Question: which of 11 crystals of four elements reaches a formation energy of -1.37 eV/atom, within 0.09 eV/atom? Candidates are taken one by one and calculated with PBEsol in GPAW.

The table below collects the mean nearest-neighbour distance for every candidate, as found in earlier calculations.

| candidate | mean nearest-neighbour distance (Å) |
|---|---|
| Ta6VSiC4 (P-6m2) | 2.28 |
| NaRePb2O6 (Fm-3m) | 2.10 |
| Zn6TeSeS4 (R3) | 2.35 |
| SrNiWAs2 (I-4m2) | 2.61 |
| K4TaAlCl12 (R-3m) | 2.51 |
| Al2In4Sb3As3 (C2) | 2.58 |
| Na6AsPSe8 (P-4) | 2.54 |
| TaVCdO6 (P-1) | 1.83 |
| Mg2ZrTiO6 (Fm-3m) | 2.10 |
| SrCaMg4Sb4 (C2/m) | 2.92 |
| BaTi2SnO6 (P4/mmm) | 2.13 |

The choice is guided by a trend seen earlier for crystals of four elements. Those with a larger mean nearest-neighbour distance mostly show a higher formation energy.

We start with Ta6VSiC4. Its formation energy comes out as -0.49 eV/atom.

That is above the target, so the next candidate has a smaller mean nearest-neighbour distance: NaRePb2O6, at 2.10 Å. It gives -1.43 eV/atom.

This crystal is the one that was looked for, so the search stops here.